This section seeks the strain along [11-20] under uniaxial stress for which SiGe2Pb (P3m1) attains a mean nearest-neighbour distance of 2.481 Å, allowing a deviation of 0.001 Å. The mean nearest-neighbour distance is calculated with PBEsol using VASP. Runs were possible at -2.25, -1.5, -0.75 and 0 % only, and the discussion below is confined to these settings.

The first calculation, at 0 %, gives 2.491 Å. At -1.5 %, the calculation gives 2.484 Å. This setting was selected because the preceding value was too high and because stretching a crystal usually moves its atoms apart. Drawing a straight line through the two most recent results, the target would be met at approximately -2.14 %. The calculation is therefore made at -2.25 %, the nearest available setting, and gives 2.481 Å. The deviation from the target is within the tolerance. The search is accordingly complete after three runs.